Looking through crystals of four elements for the right effective hole mass

The question was which of 10 crystals of four elements has an effective hole mass of 0.37 mₑ, within 0.05 mₑ. I calculated the effective hole mass one candidate at a time with r2SCAN in GPAW 26.7.0.

From calculations done before, the band gap of each candidate is as follows:

```
candidate,band gap (eV)
CsSnI2Br (Imma),0.44
Mg3Zn3Cd2S8 (Cmm2),2.74
CsSnIBr2 (P4/mmm),0.45
Si2GeSnO8 (Cmm2),3.36
Zn4CdSeS4 (Cm),2.09
ZnCdHgTe3 (P3m1),0.60
Al5InSb5As (Cm),0.98
Al2Ga2InAs5 (Cm),1.31
MgCu2GeSe4 (I-42m),0.45
Na2CdSe2O6 (R-3m),4.34
```

The guide here was a trend from earlier results for crystals of four elements, in which a larger band gap mostly comes with a larger effective hole mass. Starting with Al2Ga2InAs5, I got an effective hole mass of 0.19 mₑ. With the result too low, Zn4CdSeS4 came next because of its larger band gap (2.09 eV). It gave 0.39 mₑ. That puts it within the tolerance, so I stopped the search with this crystal.